The task is to find, among 15 crystals of two elements, one with a bulk modulus of 84.8 GPa ± 8.0 GPa. Candidates are calculated one after another with LDA in VASP 6.6.1. The following values of mean nearest-neighbour distance come from earlier calculations on the candidates.

```
candidate,structure,mean nearest-neighbour distance (Å)
WAs,I4_1md,2.53
RuGe,P2_13,2.43
TlSe,I4/mcm,2.85
TaP,P-62m,2.41
HgSe,zinc blende,2.64
RuAs2,Pnnm,2.42
Cu2O,Pn-3m,1.81
AlAs,rock salt,2.61
CuPd,CsCl type,2.54
Ga2Au,antifluorite,2.61
Mg2Ni,I4/mcm,2.59
KCl,CsCl type,3.15
NbZn3,Cu3Au type,2.72
NbN,zinc blende,2.03
MgS,rock salt,2.57
```

A guide for the search comes from earlier results for crystals of two elements. Within this group, a larger mean nearest-neighbour distance mostly goes with a lower bulk modulus.

The first candidate is CuPd, with a bulk modulus of 204.7 GPa.

The value is too high. We move to a larger mean nearest-neighbour distance and take KCl (3.15 Å), which gives 29.2 GPa.

A straight line through the last two results puts the target at a mean nearest-neighbour distance of about 2.96 Å. Of the remaining candidates, TlSe comes nearest (2.85 Å), and it gives 35.0 GPa.

The value is too low, so the search turns to a smaller mean nearest-neighbour distance: HgSe, at 2.64 Å, gives 57.6 GPa.

The value is too low. We move to a smaller mean nearest-neighbour distance and take MgS (2.57 Å), which gives 83.9 GPa.

With this the search is complete. This crystal meets the target of 84.8 GPa within the tolerance.